**Locating a crystal with a set elastic constant C11 among crystals that contain arsenic**

Objective: an elastic constant C11 of 89.1 GPa ± 6.0 GPa among 8 crystals that contain arsenic. Method: PET-OMat-S in UPET 0.3.1, one candidate per run. Table of mean nearest-neighbour distances for all candidates, taken from earlier calculations:

```
candidate     structure  mean nearest-neighbour distance (Å)
AlSnAsSe         P4/mmm                                2.800
V3Al3As8             R3                                2.475
CaV2As2           P-3m1                                2.590
InAs        zinc blende                                2.681
Ga5AsN4             R3m                                2.019
B3AsN4            P-43m                                1.694
Ga8SbAs2P5          R3m                                2.413
Ga2InSbAs2        I-4m2                                2.583
```

Guiding rule, from earlier results for crystals that contain arsenic: the mean nearest-neighbour distance and the elastic constant C11 mostly move in opposite directions, so a larger mean nearest-neighbour distance points to a lower elastic constant C11.

The search begins with InAs, for which the result is 72.2 GPa. Too low. Moving to a smaller mean nearest-neighbour distance, Ga2InSbAs2 (2.583 Å) is calculated and yields 92.9 GPa. The search ends here with this crystal. Total: two runs.